**Pressure and the minimum direct gap of ScAlGaInAs4 (Pm)**

At which pressure does the minimum direct gap of ScAlGaInAs4 (Pm) come to 2.160 eV, within a tolerance of 0.006 eV? This is established through calculations with PBE0 using VASP. The atomic positions and cell shapes were taken from earlier relaxations carried out with r2SCAN. Only the settings 0, 0.5, 1 and 2 GPa are accessible to calculation.

The search begins at 0 GPa, where the result is 2.032 eV. The search began at the edge of the range of settings, where the computed value proved too low. All remaining candidates lie on a single side, and among them 1 GPa is examined next, with a result of 2.101 eV. According to a linear estimate from the last two runs, the target lies at about 1.86 GPa. The calculation is carried out at 2 GPa, the nearest available setting, and produces 2.161 eV. The value falls within the accepted tolerance, which brings the search to an end after three runs.

The following table summarizes all runs in the order in which they were performed.

```
pressure (GPa)	minimum direct gap (eV)
0	2.032
1	2.101
2	2.161
```